# The formation energy across crystals of space group I4/mcm that contain tellurium and the search for a target value

Among 12 crystals of space group I4/mcm that contain tellurium, we look for a formation energy of -0.38 eV/atom, allowing a tolerance of 0.03 eV/atom. The formation energy is computed with PBE in VASP, one candidate at a time.

For each candidate, the volume per atom from earlier calculations is given in the table below.

| candidate | volume per atom (Å³) |
|---|---|
| KInTe2 | 36.2 |
| GaAuTe2 | 25.3 |
| ZnSnTe2 | 28.7 |
| NaInTe2 | 32.2 |
| AlAuTe2 | 26.5 |
| RbInTe2 | 38.7 |
| InTe | 33.7 |
| BaPr2FeTe5 | 32.5 |
| InTlTe2 | 34.7 |
| GaTlTe2 | 32.3 |
| LiInTe2 | 29.9 |
| GaTe | 28.6 |

For crystals of space group I4/mcm that contain tellurium, earlier results indicate that the formation energy is mostly lower when the volume per atom is larger. The search makes use of this. Starting with RbInTe2, we obtain a formation energy of -0.71 eV/atom. The result lies below the target. Moving to a smaller volume per atom, we calculate KInTe2 (volume per atom 36.2 Å³) and find -0.70 eV/atom. The value falls short of the target, so we turn to a smaller volume per atom and calculate InTe (33.7 Å³), which yields -0.29 eV/atom. From the last two results, a linear estimate suggests a volume per atom of about 34.2 Å³. We therefore calculate InTlTe2, whose volume per atom of 34.7 Å³ is the closest left, and obtain -0.37 eV/atom. The search thus ends with this crystal, which meets the target within the tolerance.